The aim was to find the strain along [010] under uniaxial stress at which the uniaxial stress of WP2 (Cmc2_1) reached 4.11 GPa, within 0.70 GPa. Calculations with PBE in VASP were used. Runs were possible only at -2, -1, +1 and +2 %.

Run 1 was made at −1 % and gave −3.81 GPa.

The value so far was too low. Since more stretching needs more tensile stress, the next run used +2 %, which gave 7.09 GPa.

The last two results, joined by a straight line, pointed to about +1.2 %. The nearest setting was +1 %, which gave 3.64 GPa.

That met the target of 4.11 GPa within the tolerance, which closed the search.

For reference, each run is listed below in order of execution.

```
strain (%)  uniaxial stress (GPa)
−1                          −3.81
2                            7.09
1                            3.64
```